Runs with PBE in GPAW 26.7.0 determine the strain along [0001] under uniaxial stress at which MnFeTe2 (P-3m1) has a Fermi velocity of 3.586 ×10⁵ m/s, within 0.007 ×10⁵ m/s. Only the settings -1, -0.5, 0, +0.5 and +1 % are available for this search.

The first run, at 0 %, gives 3.629 ×10⁵ m/s.
That exceeds the target. To learn which way to go, a second run at −0.5 % follows and returns 3.658 ×10⁵ m/s.
The direction was wrong. The next run, at +0.5 % on the opposite side, gives 3.591 ×10⁵ m/s.
This result is close enough to 3.586 ×10⁵ m/s, and the search ends after three runs.

The following table gives all runs in the order in which they were made.

| strain (%) | mean Fermi velocity (×10⁵ m/s) |
|---|---|
| 0 | 3.629 |
| −0.5 | 3.658 |
| 0.5 | 3.591 |